Our question: at what biaxial strain in the (110) plane does the mean nearest-neighbour distance of Na2S (antifluorite) reach 2.846 Å, within 0.001 Å? We answer it with PW91 calculations in VASP 6.6.1. Our choice is limited to -3, -1.5, 0, +1.5 and +3 %. Any other setting is outside what we can compute.

Run one, at 0 %, gives 2.840 Å.
We are too low at the moment. Recall that stretching a crystal usually moves its atoms apart. This points us to +1.5 %, which gives 2.843 Å.
From a straight line through the last two results, we expect the target near +3.0 %. The nearest setting on offer is +3 %. There we get 2.846 Å.
The result lies within the tolerance. The search is over after three runs.